The question addressed here is which of 12 crystals of space group Amm2 that contain oxygen has a shear modulus of 55 GPa, within 1 GPa. The shear modulus is calculated with CHGNet 0.3.0 in the chgnet package, one candidate at a time. The following table lists the mean nearest-neighbour distance of the candidates, taken from earlier calculations.

```
candidate    mean nearest-neighbour distance (Å)
LaLu2FeO6                                  2.139
TaWO5                                      1.933
NaHf2FeO6                                  2.016
VIn2PO8                                    1.723
RuWO5                                      1.906
Ba2NbFeO6                                  2.163
NaLiMg2V2O8                                1.840
LiTiWO5                                    1.895
Mg2CrSeO8                                  1.734
Mn2SeSO8                                   1.669
Mg2CrSO8                                   1.654
LaLu2AlO6                                  2.108
```

In earlier results for crystals of space group Amm2 that contain oxygen, the mean nearest-neighbour distance and the shear modulus mostly rise together: a larger mean nearest-neighbour distance goes with a higher shear modulus. This is used to select candidates.

The first crystal calculated is Mg2CrSeO8, with the result 26 GPa. With the value too low, LaLu2FeO6 is chosen next for its larger mean nearest-neighbour distance of 2.139 Å. Its result is 46 GPa. As the value falls short of the target, the next candidate is chosen with a larger mean nearest-neighbour distance. This is Ba2NbFeO6 (2.163 Å), which yields 55 GPa. The search is complete, since this crystal meets the target, 55 GPa.